**Finding the biaxial strain in the (001) plane that gives BeO (P4_2/mnm) the minimum direct gap I want**

The aim is to locate the biaxial strain in the (001) plane for which the minimum direct gap of BeO (P4_2/mnm) comes to 7.006 eV within 0.020 eV, using PBEsol in the unnamed code. The calculations can only be done at -2, -1, 0, +1 and +2 %, not at values in between.

At 0 %, the first result is 7.125 eV. The value is above the target. With only one run there is no way to know which direction helps, so a second calculation at +1 % follows and yields 6.995 eV. That meets the target within the tolerance, so we can stop here. If the value is to be 7.006 eV exactly, interpolation between the runs gives about +0.92 %.